We search 11 crystals of space group I-4 for one with an elastic constant C13 of 72 GPa, within 3 GPa. Each candidate is calculated in turn with SevenNet-0 in SevenNet 0.13.0.

The table below lists the volume per atom of each candidate, taken from earlier calculations.

\begin{tabular}{lr}
\hline
candidate & volume per atom (Å³) \\
\hline
ZrHfGeSnO8 & 11.3 \\
Cu2SnPbTe4 & 33.5 \\
MgAg2SiS4 & 22.3 \\
Mg2SiSnN4 & 12.6 \\
CuAgHgSnTe4 & 33.0 \\
Ce2NbVO8 & 13.2 \\
ZrHfNb2O8 & 11.4 \\
La2NbVO8 & 14.2 \\
Zr2NbSiO8 & 11.0 \\
Sr2WTeO8 & 15.5 \\
Si9Sn & 21.5 \\
\hline
\end{tabular}

Earlier results for crystals of space group I-4 show that those with a larger volume per atom mostly have a lower elastic constant C13. This guides the choice of candidates. First we calculate ZrHfNb2O8 and obtain 81 GPa. Too high, so we pick a larger volume per atom. For Ce2NbVO8, with 13.2 Å³, we get 70 GPa. This crystal is the one we were looking for.